# Screening crystals that contain scandium by maximum zone-centre phonon frequency without LO shift

Here the task is to find, among 10 crystals that contain scandium, a crystal with a maximum zone-centre phonon frequency without LO shift of 914.23 cm⁻¹, within 5.00 cm⁻¹. The maximum zone-centre phonon frequency without LO shift is calculated in VASP 6.6.1 with LDA, candidate by candidate.

The volume per atom of every candidate is known from previous calculations and is collected in the following table.

```
candidate,structure,volume per atom (Å³)
CsSc3Au2Te6,C2/m,28.814
La2ScAlO6,P4/mmm,11.639
Sc4InN5,R-3m,11.191
ScInO3,P6_3/mmc,12.439
La2ScGaO6,P4/mmm,12.019
ScAlO3,cubic perovskite,9.177
ScNbO4,P-4m2,10.272
ScAlO3,R32,9.816
ScZnAlO4,R3m,10.498
LaScAl2O6,R32,9.950
```

Since earlier results for crystals that contain scandium mostly pair a larger volume per atom with a lower maximum zone-centre phonon frequency without LO shift, the candidates are chosen accordingly.

ScZnAlO4 is taken first, with a result of 715.77 cm⁻¹.

This is too low, so a crystal with a smaller volume per atom comes next: ScAlO3 (cubic perovskite), with a volume per atom of 9.177 Å³. It gives 914.27 cm⁻¹.

This crystal is therefore the one sought, and the search ends.